Effect of strain along [001] under uniaxial stress on the transverse strain of NaZnP (P4/nmm)

The search determines the strain along [001] under uniaxial stress at which the transverse strain of NaZnP (P4/nmm) reaches -0.26 % to within 0.06 %, using PBEsol calculations in VASP 6.6.1. The computed data cover only the settings -3, -1.5, +1.5 and +3 %.

The first run, at +3 %, gives -0.48 %. The value so far is too low. Since a crystal that is stretched in one direction usually shrinks across it, the next run uses -1.5 %, which gives 0.29 %. By a straight line through the two latest runs, the target lies at about +1.7 %, so +1.5 % is next, giving -0.26 %. The target of -0.26 % is thus met within the tolerance.